Search over strain along [001] under uniaxial stress for WMo3Se4S4 (Cm), target minimum direct gap 1.250 eV within 0.010 eV, using GFN1-xTB in tblite. Relaxation of the structures was done earlier, with PBE+D3(BJ). Settings other than 0, +1.5, +3 and +4.5 % cannot be run.

Beginning at +1.5 %: 1.336 eV. The result is too high. To find the direction, a run at +4.5 % follows: 1.163 eV. A straight line through the last two runs reaches the target near +3.0 %. The nearest available setting is +3 %, which gives 1.252 eV. This lies within tolerance. No further runs are needed.

All runs above are tabulated here in order of execution.

| strain (%) | minimum direct gap (eV) |
|---|---|
| 1.5 | 1.336 |
| 4.5 | 1.163 |
| 3 | 1.252 |